At what share of Ti replaced by Zr does HfTiN2 (P2/m) have a volume per atom of 10.72 Å³, within 0.06 Å³? This is determined by calculation, using PET-OMat-S in UPET 0.3.1. Calculations can only be run at the following settings: 0, 33.3, 66.7 and 100 %.

Starting at 100 %, the value obtained is 11.90 Å³. Because the first setting was at the edge of the range and its value was too high, the remaining settings all lie in one direction. 33.3 % follows and returns 11.13 Å³. Still short of the target, though moving towards it. At 0 %, further on, the result is 10.75 Å³. This is within tolerance of the target, so the search ends after three runs.